Using FLEUR with PBEsol, runs at several settings were made to find the pressure at which the minimum direct gap of Sn3N4 (Fd-3m) is 0.545 eV, within 0.030 eV. For the structures, I used geometries that had been relaxed earlier with r2SCAN. Only the settings 0, 3, 6, 9 and 12 GPa were available for the runs.

At 0 GPa, the first calculation gives 0.464 eV. A value below the target was obtained in the first run, which used a setting at one end of the range. The search is therefore continued on the one remaining side, with 6 GPa. The result is 0.743 eV. A straight line through the last two runs reaches the target at about 1.7 GPa, so the next run was made at the nearest available setting, 3 GPa, which gives 0.607 eV. Neither 0 GPa nor 3 GPa meets the tolerance, although the target of 0.545 eV lies between their results and the two settings are neighbours. The closest result is 0.607 eV, from 3 GPa. Drawing a straight line between both results gives about 1.7 GPa for the target.